**The in-plane stress of Ti3VSi2Ge2 (Pm) as a function of biaxial strain in the (010) plane**

At which biaxial strain in the (010) plane does the in-plane stress of Ti3VSi2Ge2 (Pm) come to 2.88 GPa, within 0.60 GPa? I answered this with r2SCAN calculations in VASP. Runs can be done at -2.4, -1.2, +1.2 and +2.4 % and at no other setting.

I began with a run at -2.4 % and got -6.92 GPa. The current value is too low. More stretching needs more tensile stress, so I chose +1.2 % as the next setting. It gave 2.96 GPa.

Since this lies within the tolerance, no further runs were needed. The search took two runs in total. Between the runs, an interpolation puts the exact value of 2.88 GPa at about +1.17 %.